Search over pressure for Ag2S (antifluorite), target shortest interatomic distance 2.61 Å within 0.02 Å, using r2SCAN in the unnamed plane-wave code. Choice of setting is restricted to -2, -1, 0, 3, 7, 15, 30, 50, 75 and 100 GPa.

The first setting, 0 GPa, gives 2.68 Å. Value too high. Because pressure usually brings the atoms closer together, the search moves to 15 GPa. Result: 2.56 Å. By a linear estimate the target lies at about 8.8 GPa. Next run at 7 GPa, the nearest setting: 2.61 Å. This lies within tolerance. No further runs are needed.